## Dependence of the volume per atom of ScGa2InO6 (R3) on biaxial strain in the (0001) plane

We sought the biaxial strain in the (0001) plane at which the volume per atom of ScGa2InO6 (R3) reaches 11.210 Å³ within 0.010 Å³, using MACE-MPA-0 calculations in MACE 0.3.16. Calculations are available only at the following settings: 0, +0.75, +1.5 and +2.25 %.

At +1.5 %, the calculation gives 11.406 Å³.

It is known that stretching a crystal usually gives it more volume. As the value so far was too high, the search moved to +0.75 %, where the result was 11.306 Å³.

The straight line through the last two points meets the target at roughly +0.03 %. We therefore ran 0 %, the nearest available setting, and obtained 11.207 Å³.

This lies within the tolerance of the target value, and the search therefore stops here.